Finding the pressure that gives NiPdGe2 (P2_1/m) a target density

Calculations with BEEF-vdW in VASP are used to find out at which pressure the density of NiPdGe2 (P2_1/m) equals 8.69 g/cm³, to within 0.04 g/cm³. No run can be made at settings other than 0, 3, 6 and 12 GPa.

Starting at 0 GPa, the calculation returns 8.33 g/cm³. The current result is too low. Since pressure raises the density, the next setting is chosen on the side that corrects this, which is 6 GPa. It gives 8.72 g/cm³. With this result inside the tolerance, the workflow stops, having used two runs in total.